The search concerned 9 crystals of space group R3m. A band gap of 0.86 eV, with a tolerance of 0.06 eV, was to be found, and the candidates were calculated one at a time at the PBE+rVV10L level with VASP.

The table below gives the previously known mean atomic mass of each candidate.

| candidate | mean atomic mass (u) |
|---|---|
| In2SbAs | 106.58 |
| MoS2 | 53.36 |
| GaAlP2 | 39.66 |
| WS2 | 82.65 |
| TaS2 | 81.69 |
| GaAlN2 | 31.18 |
| Zn2BiBr | 104.91 |
| NiAgAsCl | 69.23 |
| GaAlAs2 | 61.64 |

Earlier results for crystals of space group R3m show that those with a higher mean atomic mass mostly have a smaller band gap. This is used to guide the choice of candidates.

1. In2SbAs was calculated first, yielding a band gap of 0.00 eV.
2. Since the last result was too low, a candidate with a lower mean atomic mass was taken. For WS2 (82.65 u), 1.11 eV was obtained.
3. The value exceeds the target. Accordingly, Zn2BiBr, whose mean atomic mass is higher at 104.91 u, was calculated next and yielded 0.00 eV.

The search was stopped after three runs. As follows from the results collected and the rule applied, the wanted crystal should have a mean atomic mass between 82.65 u and 104.91 u. No candidate in this interval remains to be tried. Of the values obtained, 1.11 eV for WS2 came closest to 0.86 eV.